We look among 12 crystals that contain potassium for an effective electron mass of 0.209 mₑ, within 0.020 mₑ. The effective electron mass is computed for a single candidate at a time, using PBEsol in VASP.

Earlier calculations supply one number per candidate: its band gap. The table gives these numbers.

```
candidate           band gap (eV)
Rb2KTaNb2O9 (P3m1)           2.17
K2SnBr6 (Fm-3m)              1.04
K2Na2HCl3 (I4/mmm)           3.83
K2SnO3 (Pnma)                2.28
KNaGa2O4 (P-1)               2.97
CsKPb2Cl6 (P4/mmm)           1.84
KCaLuH6 (P-6m2)              1.83
KLi2InF6 (Fm-3m)             4.45
KBaNaSnO4 (P-1)              1.45
Cs7KF8 (Fm-3m)               5.32
CsKAgBiI6 (F-43m)            0.61
KYSn2O6 (P4/mmm)             1.48
```

A rule of thumb guides the next pick. In earlier results for crystals that contain potassium, those with a larger band gap mostly have a larger effective electron mass.

The search begins with K2SnO3. The calculation gives 0.415 mₑ. That is too high. So the next crystal should have a smaller band gap. We pick KBaNaSnO4, with 1.45 eV. It gives 0.337 mₑ. To bring the value down, we need a smaller band gap. K2SnBr6 has 1.04 eV and gives 0.282 mₑ. The result is above the target. We turn to a crystal with a smaller band gap: CsKAgBiI6, at 0.61 eV. Its result is 0.200 mₑ. That matches the target of 0.209 mₑ. The search ends here, after four runs.